This search uses rigid-ion Morse in LAMMPS 22 Jul 2025 to find out at which biaxial strain in the (001) plane the volume per atom of MgZn3O4 (Pmm2) comes to 11.69 Å³, within 0.01 Å³. Runs can be done only at -1.5, -0.75, 0, +0.75 and +1.5 %, and at no other settings.

First up is 0 %, giving 11.77 Å³. The current value is too high. It is known that stretching a crystal usually gives it more volume, so -0.75 % is the sensible next setting. It gives 11.73 Å³. A straight line through the last two runs reaches the target at about -1.50 %. The nearest available setting is -1.5 %, which gives 11.69 Å³. This is close enough to 11.69 Å³, and the search ends.